At which pressure does the volume per atom of Si3C2 (Imm2) reach 10.8 Å³? A deviation of 0.1 Å³ is allowed. The runs use PET-MAD-S 1.6 in UPET. The settings at which a calculation may be performed are restricted to 0, 5, 10, 15 and 20 GPa.

The first result is 12.3 Å³. It comes from the run at 0 GPa. So far the result was too high. It is known that pressure lowers the volume per atom. That pointed to 5 GPa as the next setting. The run gave 11.4 Å³. A straight line through the last two runs reaches the target at about 8.3 GPa. The nearest available setting is 10 GPa. It gives 11.1 Å³. The last two runs give a straight line. That line hits the target at roughly 15.0 GPa. So the next run is at 15 GPa. It yields 10.8 Å³. The target is 10.8 Å³, and this is within the tolerance. We stop here.